Calculations with PET-OMAD-S in UPET were used to find the strain along [11-20] under uniaxial stress that brings the density of Mg2Zn3O5 (R-3m) to 5.580 g/cm³ within 0.004 g/cm³. Calculations are available only at -1, 0, +1 and +2 %.

A first run was made at -1 %. It gives 5.658 g/cm³. The value obtained so far is too high, and stretching a crystal usually lowers its density. The search therefore moved to 0 %, where the result is 5.632 g/cm³.

A straight line through the last two runs reaches the target at about +2.0 %. The nearest available setting is +2 %, which gives 5.577 g/cm³. This meets the target within the tolerance, so the search terminates.